# Searching crystals of space group R-3m that contain oxygen for a wanted maximum zone-centre phonon frequency without LO shift

Which of these 10 crystals of space group R-3m that contain oxygen has a maximum zone-centre phonon frequency without LO shift of 689 cm⁻¹, within 10 cm⁻¹? The maximum zone-centre phonon frequency without LO shift is calculated with PBEsol in the unnamed code, one candidate at a time. The table below lists the mean nearest-neighbour distance of each candidate, as found in earlier calculations.

```
candidate   mean nearest-neighbour distance (Å)
In2CO                                    2.3491
Mg3ZnGe2O8                               1.8696
YAuO2                                    2.0699
Sr3Bi2O8                                 2.0847
CdCoO2                                   2.1712
NaCoO2                                   2.0218
Cu3AgO2                                  1.8858
AlGaAu2O4                                1.9912
PdRuO2                                   2.0141
Ca3Ta2O8                                 1.9433
```

For crystals of space group R-3m that contain oxygen, earlier results point to a rule: a larger mean nearest-neighbour distance usually means a lower maximum zone-centre phonon frequency without LO shift. That guides the choice of candidates.

The first candidate is AlGaAu2O4, with a maximum zone-centre phonon frequency without LO shift of 715 cm⁻¹. Since that is too high, we pick NaCoO2, whose mean nearest-neighbour distance is larger at 2.0218 Å. Its result is 576 cm⁻¹. A straight line through the last two results puts the target at a mean nearest-neighbour distance of about 1.9969 Å. Of the crystals left, PdRuO2 comes nearest (2.0141 Å) and gives 642 cm⁻¹. After three runs, the search ends without a match. Going by the results so far and the rule behind the search, the crystal we want should have a mean nearest-neighbour distance between 1.9912 Å and 2.0141 Å, but none of the untried candidates falls in that range. The nearest result was AlGaAu2O4's, at 715 cm⁻¹.